## Solution: a crystal among crystals that contain hafnium with a set formation energy

Problem: find a crystal among 15 crystals that contain hafnium with a formation energy of -2.7610 eV/atom, within 0.1000 eV/atom. Method: calculate the formation energy with PBEsol in VASP 6.6.1, candidate by candidate. The mean atomic mass of every candidate is already known and is listed below.

```json
[
  {"candidate": "La2Hf2O7", "structure": "Fd-3m", "mean atomic mass (u)": 67.9},
  {"candidate": "Zr3Hf2TiN6", "structure": "P3m1", "mean atomic mass (u)": 63.5},
  {"candidate": "Zr2HfMoB8", "structure": "Pmmm", "mean atomic mass (u)": 45.3},
  {"candidate": "BaSrHfSnO6", "structure": "F-43m", "mean atomic mass (u)": 61.8},
  {"candidate": "Sr4ZrHfSn2O12", "structure": "I4/m", "mean atomic mass (u)": 52.5},
  {"candidate": "ZrHfGeO6", "structure": "P3m1", "mean atomic mass (u)": 48.7},
  {"candidate": "HfTi", "structure": "R-3m", "mean atomic mass (u)": 113.2},
  {"candidate": "ScHfCo4", "structure": "F-43m", "mean atomic mass (u)": 76.5},
  {"candidate": "HfNb3O8", "structure": "Pmmm", "mean atomic mass (u)": 48.8},
  {"candidate": "HfMn6Sn6", "structure": "P6/mmm", "mean atomic mass (u)": 93.9},
  {"candidate": "BaHfMnWO6", "structure": "F-43m", "mean atomic mass (u)": 65.1},
  {"candidate": "Sr2HfMoN4", "structure": "C2/m", "mean atomic mass (u)": 63.2},
  {"candidate": "HfSiO4", "structure": "P2_1/c", "mean atomic mass (u)": 45.1},
  {"candidate": "ZrHfC2", "structure": "Pmmn", "mean atomic mass (u)": 73.4},
  {"candidate": "HfWMo2N4", "structure": "P3m1", "mean atomic mass (u)": 76.3}
]
```

Earlier results for crystals that contain hafnium show that those with a higher mean atomic mass mostly have a higher formation energy. This guides the choice.

1. We begin with HfSiO4. Its formation energy comes out as -3.1040 eV/atom.
2. To bring the value up, we pick a crystal whose mean atomic mass is higher: HfNb3O8, at 48.8 u. The result is -2.8514 eV/atom.

Since this result lies within the tolerance, this crystal is the one sought.